## Finding the share of Ti replaced by Hf that gives ZrTi3O8 (C222) a chosen lattice parameter a

The question here is which share of Ti replaced by Hf sets the lattice parameter a of ZrTi3O8 (C222) to 5.58 Å, within 0.01 Å, and we answer it with MACE-MPA-0 calculations in MACE 0.3.16. The available settings are 0, 33.3, 66.7 and 100 %, and no others.

The first run, at 66.7 %, gives 5.62 Å. To find the direction from a value that is too high, we add a run at 0 %, which yields 5.48 Å. Drawing a straight line through the last two results, we expect the target at about 48 %. The nearest setting, 33.3 %, yields 5.58 Å. The result meets the target within the tolerance, and the search stops after three runs.